# Matching a target width of the top valence band within a set of crystals that contain tin

The question addressed is which of 15 crystals that contain tin reaches a width of the top valence band of 0.49 eV, within 0.08 eV. The width of the top valence band is obtained candidate by candidate from PBEsol calculations in the unnamed plane-wave code.

The candidates and their shortest interatomic distance, as known from earlier calculations, are given in the table below.

```
candidate                  shortest distance (Å)
Zn2SnO4 (spinel)                            1.98
Cd2SnO4 (Pbam)                              2.06
CsSnI3 (cubic perovskite)                   3.06
ZnSnP2 (chalcopyrite)                       2.36
ZnSnN2 (Pna2_1)                             2.04
K2Sn2O3 (R-3m)                              2.04
CaSnS3 (R-3)                                2.55
CaSnF6 (R-3)                                1.98
SnS2 (CdI2 type)                            2.56
SnBr2 (fluorite)                            3.11
ZnSnO3 (R3c)                                1.99
SnTeO3 (R3c)                                1.95
SnSe (GeS type)                             2.73
MgSnO3 (R-3)                                2.04
SnS (GeS type)                              2.61
```

Since earlier results for crystals that contain tin show a larger width of the top valence band mostly where the shortest interatomic distance is larger, the candidates are chosen with this in view. The search begins with SnBr2, which gives 1.51 eV. As the result exceeds the target, the next candidate should have a smaller shortest interatomic distance. SnS, at 2.61 Å, is chosen and yields 2.17 eV. Against the expected tendency, SnS gives a value further from the target. This shows that the shortest interatomic distance alone does not determine the outcome, and the search proceeds. Since the result is too high, the search moves to a smaller shortest interatomic distance. The candidate SnTeO3, whose shortest interatomic distance is 1.95 Å, gives 0.53 eV. This result matches the target within the tolerance, so the crystal is the one being looked for. The search required three runs.